# Which thickness of a film with (10-10) faces brings the electron affinity of MgTe (NiAs type) to its target value

Our aim was to locate the thickness of a film with (10-10) faces at which MgTe (NiAs type) has an electron affinity of 4.271 eV, allowing a deviation of 0.020 eV, and we did this through a series of PBE calculations in the unnamed plane-wave code. Our runs are restricted to 7.3, 11, 14.7 and 18.3 Å, which means any answer must come from among these points.

At 7.3 Å, the first calculation returned 4.102 eV.

Since the first result was too low and had come from a setting at the edge of the range, every remaining candidate lay on a single side of it. The search moved to 11 Å, and this run gave 4.263 eV. Since this is within the tolerance, the search was complete.